# Finding the strain along [001] under uniaxial stress that gives Cd2Sb2O7 (Fd-3m) the wanted minimum direct gap

We want to find the strain along [001] under uniaxial stress at which Cd2Sb2O7 (Fd-3m) has a minimum direct gap of 0.570 eV, within 0.006 eV. The runs are done with PBEsol in VASP 6.6.1. Keep in mind that calculations are available only at 0, +1, +2 and +3 %, so the answer has to be one of these settings.

At 0 %, the first calculation yields 0.690 eV. Result of the first run, at an extreme setting: too high. Settings on one side are therefore excluded, and +2 % is run next. It gives 0.612 eV. From the last two runs, a linear estimate gives roughly +3.1 %. The closest available choice is +3 %, where we find 0.569 eV. That is within the tolerance, which ends the search after three runs.

To close, the table shows all runs in the order in which they were made.

```
strain (%),minimum direct gap (eV)
0,0.690
2,0.612
3,0.569
```